The target is a volume per atom of 18.6 Å³ for CsCdF3 (cubic perovskite), with a tolerance of 0.1 Å³. The biaxial strain in the (111) plane is varied, and each setting is calculated with r2SCAN in VASP. Only the values 0, +1, +2 and +3 % can be sampled in the calculations.

The search begins at 0 %, which gives 18.1 Å³. The last value was too low. It is known that stretching a crystal usually gives it more volume. This points to +1 % as the next setting. The run gave 18.3 Å³. Not far enough yet. Continuing in the same direction, the run at +2 % gives 18.4 Å³. The direction was right, but the step was too small. A run further on, at +3 %, gives 18.6 Å³. The value is within the tolerance. No further runs are needed. The search took four runs.